The biaxial strain in the (0001) plane at which LuF3 (P-3m1) reaches a target mean nearest-neighbour distance

We ask at which biaxial strain in the (0001) plane the mean nearest-neighbour distance of LuF3 (P-3m1) reaches 2.2028 Å, within 0.0010 Å. We answer this with PET-MAD-S 1.6 calculations in UPET. Calculations are available only at -1.2, 0, +1.2 and +2.4 %.

The initial setting is -1.2 %. It yields 2.1943 Å. The current result is too low. It is known that stretching a crystal usually moves its atoms apart. This points to 0 %, which yields 2.2029 Å.

It matches 2.2028 Å within the tolerance. The search ends after two runs. An interpolation between the runs places exactly 2.2028 Å near -0.01 %.